At which biaxial strain in the (001) plane does the density of Co2Cu4PdPt (P4mm) reach 10.902 g/cm³, within 0.008 g/cm³? We answer this with MACE-MPA-0 calculations in MACE 0.3.16. The workflow accepts only -0.75, 0, +0.75 and +1.5 % as settings, so the answer has to come from this list.

At 0 %, the first calculation yields 10.957 g/cm³. The current value is too high. Physics tells us that stretching a crystal usually lowers its density. On that basis we pick +1.5 % next and get 10.859 g/cm³. Fitting a straight line to the last two runs puts the target near +0.84 %. We take +0.75 %, the closest setting, which yields 10.903 g/cm³. With 10.903 g/cm³ at +0.75 %, the search ends after three runs.